Search of crystals of space group Cm by longitudinal speed of sound

Among 12 crystals of space group Cm, which one has a longitudinal speed of sound of 4.333 km/s, within 0.070 km/s? Calculations with EAM in LAMMPS 22 Jul 2025 check one candidate at a time. The candidates and their known mean atomic mass are listed here.

| candidate | mean atomic mass (u) |
|---|---|
| CoNiPd2 | 83 |
| Ta2W2Mo | 165 |
| Ni5Cu | 60 |
| Co2Ni3Cu2 | 60 |
| Cu3AgPt | 99 |
| Co2Ni3Cu | 60 |
| Fe3CoPt3 | 116 |
| NiCuAgPd | 84 |
| NiCu2Pt | 95 |
| FeCoPd4 | 90 |
| Co4NiCu | 60 |
| Cu4AgPt | 93 |

Earlier results for crystals of space group Cm help here. In these, the longitudinal speed of sound is mostly lower when the mean atomic mass is higher.

First candidate: Ni5Cu. Result: 5.301 km/s. The result is above the target. We pick a crystal with a higher mean atomic mass. This is Cu3AgPt, at 99 u. It gives 3.602 km/s. The last two results give a straight line. The target lies at a mean atomic mass of about 82 u. Of the candidates left, CoNiPd2 is closest (83 u). It gives 4.817 km/s. A linear estimate from the last two results gives a mean atomic mass of about 89 u. The closest remaining candidate is FeCoPd4 (90 u). Its result is 4.838 km/s. This is further from the target, not closer. So the mean atomic mass is not the only factor. We go on with the search after FeCoPd4. With the result too high, we chose NiCu2Pt, whose mean atomic mass of 95 u was higher. Its calculation gave 4.350 km/s. This is the crystal we were looking for.